# Picking a crystal by its substitution energy from point defects in crystals that contain nitrogen

We look for a substitution energy of 5.6 eV, within 0.3 eV, among 10 point defects in crystals that contain nitrogen, calculating one candidate at a time with PET-OMat-S in UPET 0.3.1. Each candidate's change in volume per atom is known from earlier calculations and is shown below.

```
candidate   crystal structure                                                                 defect  change in volume (%)
Al5InN6                    Cm                                             Pb-doped, cell of 24 atoms                 5.508
Ga2In2AsN3                R3m                                             Mg-doped, cell of 32 atoms                -1.791
AlN               zinc blende                                             Cd-doped, cell of 54 atoms                 2.059
Ti3CrN4                P4/mmm                                              B-doped, cell of 32 atoms                 1.121
TiN                 rock salt                                              P-doped, cell of 32 atoms                 3.840
HfTiN2                 P4/mmm       H-doped, +2% biaxial strain in the (001) plane, cell of 32 atoms                -0.042
AlGa7N8                    Cm                                              P-doped, cell of 48 atoms                 2.652
HfTi3N4                  Cmmm                                             Bi-doped, cell of 32 atoms                 4.426
YSc2AlN4                 P2/m                                             Zr-doped, cell of 32 atoms                -1.586
GaN                    Cmc2_1  Sn-doped, −1.2% biaxial strain in the (11-20) plane, cell of 32 atoms                 1.127
```

We can use a trend from earlier results: in point defects in crystals that contain nitrogen, a larger change in volume per atom usually comes with a higher substitution energy.

1. The first candidate is Zr-doped YSc2AlN4, with a substitution energy of -1.0 eV.
2. The result is below the target, so we move to a larger change in volume per atom. The crystal P-doped TiN, at 3.840 %, gives 3.8 eV.
3. That is too low, so the next crystal should have a larger change in volume per atom: Pb-doped Al5InN6, with 5.508 %. It gives 5.6 eV.

This is the crystal we were looking for.